Among 10 crystals that contain caesium, one with a bulk modulus of 12.42 GPa, within 1.00 GPa, is wanted. Calculations with PBE+D3(BJ) in CP2K 2026.2 treat one candidate at a time. The following table gives the volume per atom of the candidates. The values come from earlier calculations.

```
candidate          structure  volume per atom (Å³)
Cs3I2Br                 C2/m                46.096
CsBiO2                  R-3m                20.517
CsRbMg2Cl6             P-6m2                27.662
CsPbBr3     cubic perovskite                41.747
CsRbGeF6               F-43m                19.595
CsRbI2                P4/mmm                45.557
Cs2LiAgCl4              P4mm                30.294
CsPbCl3     cubic perovskite                36.394
CsPbI3      cubic perovskite                50.943
CsPbF3      cubic perovskite                23.458
```

Among crystals that contain caesium, a larger volume per atom has in earlier results mostly gone together with a lower bulk modulus. The search draws on this tendency. Starting with CsPbCl3, we obtain 24.01 GPa. The value lies above the target. A larger volume per atom is called for, and Cs3I2Br, at 46.096 Å³, gives 12.53 GPa. With this result the target is met within the tolerance. This crystal is the answer, and the search took two runs.